Tuning the density of ZnS (wurtzite) by biaxial strain in the (10-10) plane

For ZnS (wurtzite), the biaxial strain in the (10-10) plane is varied until the density comes within 0.006 g/cm³ of 4.032 g/cm³, with each setting calculated in SIESTA at the revPBE+D3 level. Calculations can be performed only at -1, 0, +1 and +2 %.

The search is started at 0 %, where 4.114 g/cm³ is found.

So far the result is too high. It is known that stretching a crystal usually lowers its density. The search is therefore moved to +1 %, and 4.079 g/cm³ is obtained.

A linear estimate places the target at about +2.3 %. Since +2 % is the nearest setting available, the next run is made there, with a result of 4.030 g/cm³.

This result is accepted as within the tolerance, and the search is concluded.

A complete record of the runs is given in the following table, ordered as they were performed.

```
strain (%)	density (g/cm³)
0	4.114
1	4.079
2	4.030
```